### NbO2 (I4_1/amd): search over biaxial strain in the (001) plane for a target mean nearest-neighbour distance

I am searching for the biaxial strain in the (001) plane that brings the mean nearest-neighbour distance of NbO2 (I4_1/amd) to 2.0607 Å, within 0.0060 Å. Each run is a PBEsol calculation in Quantum ESPRESSO. My runs have to be done at one of -3, -1.5, 0, +1.5 and +3 %.

Starting at 0 %, I get 2.0026 Å. Result is too low. From physics, stretching a crystal usually moves its atoms apart. Next I ran +1.5 %, and it gave 2.0327 Å. Drawing a straight line through the last two points puts the target near +2.9 %. At +3 %, the nearest available, the result is 2.0628 Å. That matches 2.0607 Å within tolerance. Done.